We have 12 films with (100) faces and want one with an electron affinity of 2.540 eV, give or take 0.100 eV. The electron affinity is calculated with PBEsol, using VASP, for one crystal at a time.

The table below lists the band gap of each candidate, taken from earlier calculations.

| candidate | crystal structure | film | band gap (eV) |
|---|---|---|---|
| ScBS3(100) | I-4m2 | 6.8 Å | 0.20 |
| Mg3Br4F2(100) | I4/mmm | 7.7 Å | 3.91 |
| Si3Ge2C(100) | Imm2 | 3.6 Å | 0.79 |
| InB2P3(100) | Imm2 | 6.8 Å | 0.64 |
| Ga3As2P(100) | I-4m2 | 4.0 Å | 1.48 |
| Al3GaInAs5(100) | Imm2 | 4.1 Å | 1.46 |
| Pb4TeSeS2(100) | C2/m | 21.1 Å | 0.53 |
| Zn5TeSeS3(100) | Imm2 | 3.9 Å | 1.78 |
| TiSiO4(100) | Cmmm | 12.5 Å | 1.21 |
| SnO2(100) | Pbcn | 7.1 Å | 1.35 |
| Sc2O3(100) | C2/m | 5.6 Å | 3.78 |
| GaInO3(100) | C2/m | 6.3 Å | 1.96 |

We can use what is known about films with (100) faces. In earlier results, those with a larger band gap mostly had a smaller electron affinity, and we choose the next candidate accordingly. The search starts at ScBS3(100), and the electron affinity we obtain is 5.931 eV. The result is above the target, so the next candidate should have a larger band gap. We take Sc2O3(100), whose band gap is 3.78 eV, and get 2.603 eV. This crystal meets the target of 2.540 eV within the tolerance, so it is the one we were looking for. The search took two runs.